Search over biaxial strain in the (001) plane for the volume per atom of HgPSe3 (C2/m)

At which biaxial strain in the (001) plane does HgPSe3 (C2/m) have a volume per atom of 24.694 Å³? Tolerance 0.050 Å³. Runs use PBE+D3(BJ) in VASP 6.6.1. We can compute at -1, 0, +1 and +2 % and at no other settings.

Initial setting +1 %. Got 25.409 Å³. Value too high at this point. Stretching a crystal usually gives it more volume, so we try −1 % next. The run gives 24.727 Å³. Close enough to 24.694 Å³. Search done after two runs.